The question is which biaxial strain in the (0001) plane gives MgZn6O7 (R3m) a density of 5.11 g/cm³, allowing a deviation of 0.01 g/cm³. I answer it with VASP 6.6.1, at the PBEsol level. The available settings are limited to 0, +1, +2 and +3 %. No other settings can be run.

Beginning with +2 %, I get 5.17 g/cm³. I next try +3 %, because the current value is too high and stretching a crystal usually lowers its density. The run gives 5.11 g/cm³. This is within the tolerance, so I stop here.